The band gap is calculated with PW91 in SIESTA for one candidate at a time, until one of 8 crystals of space group P2/m gives 5.27 eV within 0.08 eV. Prior to these calculations, the structures had been relaxed with PBEsol.

The mean atomic mass, already known for each candidate, is listed below.

```
candidate   mean atomic mass (u)
Na3Cr3GeO8                    28
AlAgSb4O12                    45
GaAlN2                        31
SiGe3O8                       31
MnFe3                         56
NaLiV2Se4                     56
Ir2RuMoSi8                    67
MgBe5B4O12                    14
```

Earlier results for crystals of space group P2/m show that those with a higher mean atomic mass mostly have a smaller band gap. This is used to guide the choice of candidates.

1. Na3Cr3GeO8 is calculated first, giving 1.80 eV.
2. This is too low, so a crystal with a lower mean atomic mass is taken next: MgBe5B4O12, with 14 u. It gives 5.24 eV.

This crystal is therefore the one that was sought, and the search ends.